This search covers 10 crystals of four elements, and the aim is a band gap of 1.8 eV within 0.1 eV. Candidates are calculated one by one with DSH in VASP. Before these calculations, all structures were relaxed with PBEsol. Already known for all candidates, the mean atomic mass is listed below.

```
candidate     structure  mean atomic mass (u)
Zn2Cd2SnTe5          Cm                111.23
Mg2ZnHgTe4           Cm                103.12
Mg2ZnPbTe4           Cm                103.95
Al3In2As4P         Imm2                 64.12
Zr2HfTiO8          C222                 44.73
ZnSiAsP      I2_12_12_1                 49.84
AlAg2BS4            I-4                 47.72
Zn2Cd2SnTe5          P1                111.23
YSc2InN4           P2/m                 43.71
Zn2Cd2SnTe5          Cc                111.23
```

Guiding the choice is a trend seen in earlier results for crystals of four elements, where a higher mean atomic mass mostly goes with a smaller band gap. First in line is Zn2Cd2SnTe5 (P1), whose band gap is 1.5 eV. Too low. Next comes Mg2ZnPbTe4, whose mean atomic mass is lower, at 103.95 u, and its result is 1.8 eV. Its value matches the target of 1.8 eV within the tolerance, so the search ends here.